## Lattice parameter c of MgZn4O5 (Cm) as a function of share of Zn replaced by Cd

We look for the share of Zn replaced by Cd that brings the lattice parameter c of MgZn4O5 (Cm) to 8.60 Å (tolerance 0.04 Å), calculating with PBEsol in VASP. Runs are restricted to 0, 25, 50, 75 and 100 %, and no other settings can be requested.

The first run, at 50 %, gives 8.26 Å. This falls short of the target. A run at 100 % is needed to see which way to go, and it yields 8.63 Å. With this result inside the tolerance, the search is complete. An interpolation between the runs puts the exact value of 8.60 Å at about 95.9 %.